For Ge2SiN4 (I-42d), we look for the biaxial strain in the (001) plane at which the band gap comes to 2.78 eV, allowing 0.01 eV either way. We use PBEsol in Quantum ESPRESSO for each calculation. Only the settings -1.5, -1, -0.5 and 0 % can be used for the runs, so we have to pick from this list.

For a start, we try 0 %, which gives 2.58 eV.

Here is what we know so far: the first run used the end of the range, and its value is too low. The remaining settings all lie on one side of it. Trying −1 % next, we get 2.72 eV.

Following a straight line through the last two runs, the target should be at about −1.43 %. So we try −1.5 %, the nearest available setting, and get 2.78 eV.

We have hit the target of 2.78 eV closely enough, so no more runs are needed. In total the search took three runs.